Locating, among crystals that contain hafnium, a crystal of given formation energy

Among 13 crystals that contain hafnium, I looked for one with a formation energy of -1.604 eV/atom within 0.100 eV/atom, calculating the formation energy with LDA in the unnamed plane-wave code for one candidate at a time.

Earlier calculations provide the mean nearest-neighbour distance for each of the candidates. These values are collected in the table below.

| candidate | structure | mean nearest-neighbour distance (Å) |
|---|---|---|
| HfIn2CdO6 | P-6m2 | 2.0543 |
| Zr2HfWCl12 | R-3m | 2.3847 |
| ZrHfAs3Se | P4mm | 2.7398 |
| Hf3Ge2Sn2C3 | R3m | 2.2812 |
| BaHfTi2O7 | Imma | 1.9922 |
| HfTiV2O8 | Imm2 | 1.8799 |
| Sc3HfIr8 | R3m | 2.7096 |
| Hf2Ta3N5 | Amm2 | 2.2041 |
| Ca2HfSnO6 | C2/m | 2.0896 |
| HfWCN | Pmn2_1 | 2.1710 |
| Hf5WMo2N8 | Pm | 2.1839 |
| SrCaHf2O6 | I-42m | 2.1356 |
| HfW2MoN4 | Pm | 2.1550 |

The choice of candidates was guided by earlier results for crystals that contain hafnium, in which a larger mean nearest-neighbour distance was mostly accompanied by a higher formation energy. I began with Sc3HfIr8 and found a formation energy of -0.716 eV/atom. Since the result is above the target, the next candidate was Hf3Ge2Sn2C3, with a smaller mean nearest-neighbour distance of 2.2812 Å. This gave 0.183 eV/atom. For Hf3Ge2Sn2C3 the value moved away from the target rather than toward it. The mean nearest-neighbour distance therefore does not account for everything, but I kept using it as a guide. With the result too high, I selected HfTiV2O8, which has a smaller mean nearest-neighbour distance of 1.8799 Å. It yielded -3.096 eV/atom. A straight line through the last two results puts the target at a mean nearest-neighbour distance of about 2.0625 Å. Of the remaining candidates, HfIn2CdO6 comes closest, at 2.0543 Å, and it gave -2.046 eV/atom. A linear estimate from the last two results places the target near a mean nearest-neighbour distance of 2.1277 Å. The nearest remaining candidate is SrCaHf2O6, with 2.1356 Å, which gave -3.678 eV/atom. The calculation for SrCaHf2O6 departs from the rule of thumb, moving away from the target. Other factors besides the mean nearest-neighbour distance evidently play a role. I proceeded with the search. With the result too low, I selected Hf2Ta3N5, which has a larger mean nearest-neighbour distance of 2.2041 Å. It yielded -1.588 eV/atom. This agrees with -1.604 eV/atom within the tolerance, so no further candidates needed to be examined.